A search over pressure for a chosen Fermi velocity of ZrVN2 (R-3m)

Calculations with PBEsol in FLEUR were used to determine at which pressure the Fermi velocity of ZrVN2 (R-3m) came to 4.468 ×10⁵ m/s, within 0.010 ×10⁵ m/s. The structures used here had previously been relaxed with r2SCAN. The calculations were restricted to the settings 0, 2, 4, 6 and 8 GPa, and no other values were accessible.

The first value obtained, at 0 GPa, was 4.324 ×10⁵ m/s.

Since the first run was at the limit of the range and gave too low a value, every remaining candidate lay on one side of it. The following run used 2 GPa and returned 4.372 ×10⁵ m/s.

A straight line through the last two runs reached the target at about 6.0 GPa. The nearest available setting was 6 GPa, which gave 4.468 ×10⁵ m/s.

Since this fell within the tolerance, the search stopped after three runs.

The complete sequence of runs is summarised in the table that follows.

```
pressure (GPa),mean Fermi velocity (×10⁵ m/s)
0,4.324
2,4.372
6,4.468
```